Which biaxial strain in the (001) plane gives GeSnO4 (Cmmm) a minimum direct gap of 0.733 eV, within 0.010 eV? Runs with PBE+D3(BJ) in VASP 6.6.1 settle it. Runs are possible only at the following settings: 0, +1, +2 and +3 %.

At +1 % the result is 0.643 eV. This falls short of the target. To find the direction, a second run is made at +2 %. The result is 0.565 eV. By a straight line through the last two points, the target lies at about −0.2 %. 0 % is the nearest setting and gives 0.734 eV. Close enough to the target. Search finished after three runs.

The runs, in the order in which they were carried out, are as follows.

```
strain (%)  minimum direct gap (eV)
1                             0.643
2                             0.565
0                             0.734
```